# Screening sheets that contain bismuth for a given energy above the bulk

This section searches 10 sheets that contain bismuth for an energy above the bulk of 0.202 J/m² within 0.008 J/m², calculating one candidate after another with PBE+D3(BJ) in VASP. Values of layer spacing for the candidates, from earlier calculations:

```
candidate        form  layer spacing (Å)
LaBiS2O      2 layers            13.9134
GeBi2I2      2 layers            10.5120
BiSb3Te2Se4  2 layers             9.6265
Bi4Te4SeS    2 layers             9.9201
SrBi2O4      2 layers             9.5974
InBiSb2Te6   2 layers            10.0149
AlBiS3       2 layers             9.4124
Bi2Se2S      2 layers             9.4052
BiSb3Te6     3 layers            10.0722
LiBiBr4      2 layers             6.3706
```

Among sheets that contain bismuth, a larger layer spacing has in earlier results mostly gone with a higher energy above the bulk. The choice of candidates follows this rule.

1. The first candidate is SrBi2O4, with an energy above the bulk of 0.461 J/m².
2. The value is above the target, which calls for a smaller layer spacing. LiBiBr4, at 6.3706 Å, gives 0.206 J/m².

This crystal is the one sought, and the search ends after two runs.